**Finding the share of Pb replaced by Sn that gives LaPb3 (Cu3Au type) a target longitudinal speed of sound**

At what share of Pb replaced by Sn does the longitudinal speed of sound of LaPb3 (Cu3Au type) come to 3.6 km/s, within 0.1 km/s? To find out, we ran PET-OMat-S calculations in UPET 0.3.1 at several settings. Runs are only possible at the following settings: 0, 33.3, 66.7 and 100 %.

Starting from 33.3 %, the result is 2.8 km/s. Since the value is too low and one point alone gives no direction, we try 66.7 % next, which yields 3.0 km/s.

Since the last run approached the target without reaching it, we move on to 100 % and obtain 3.6 km/s. This lies within the tolerance of the target, so the search ends here, after three runs.